At which strain along [0001] under uniaxial stress does the volume per atom of Ti2SnC (P6_3/mmc) come to 14.121 Å³, within a tolerance of 0.020 Å³? To answer this, a series of LDA calculations was run in VASP. Calculations are available only at -2, -1, 0, +1 and +2 %, so the answer can be given only in terms of these settings.

The first run, at 0 %, gives 14.272 Å³. It is established that stretching a crystal usually gives it more volume. As the value found up to this point is too high, the search continued at -1 %, where the calculation gave 14.192 Å³.

A straight line through the last two runs reaches the target at about -1.9 %. The nearest available setting is -2 %, which gives 14.114 Å³. No further calculation is required, as this result already lies within the tolerance.